Task: among 12 crystals that contain fluorine, find one with a band gap of 3.117 eV ± 0.200 eV. Candidates are calculated one by one with WC in Elk. Geometries: relaxed earlier with r2SCAN. Known mean atomic masses of the candidates:

\begin{tabular}{lr}
\hline
candidate & mean atomic mass (u) \\
\hline
SrF2 (P-62m) & 41.87 \\
BiOF (R-3m) & 81.33 \\
LaTeF (P6\_3mc) & 95.17 \\
BaF2 (P-62m) & 58.44 \\
BiF3 (Fm-3m) & 66.49 \\
BiTeF (P6\_3mc) & 118.53 \\
InF3 (ReO3 type) & 42.95 \\
SbF3 (Fm-3m) & 44.69 \\
LaBiTe2F2 (P3m1) & 106.85 \\
BiOF (P4/nmm) & 81.33 \\
BaClF (P4/nmm) & 63.93 \\
CaF2 (P-62m) & 26.02 \\
\hline
\end{tabular}

For crystals that contain fluorine, a higher mean atomic mass has mostly been found together with a smaller band gap in earlier results. The next candidate was selected on this basis. For LaBiTe2F2, taken first, the band gap is found to be 0.919 eV. To raise the value, BiOF (R-3m) is calculated (mean atomic mass 81.33 u, lower): 2.979 eV. With this result the search ends, since this crystal is the one being looked for.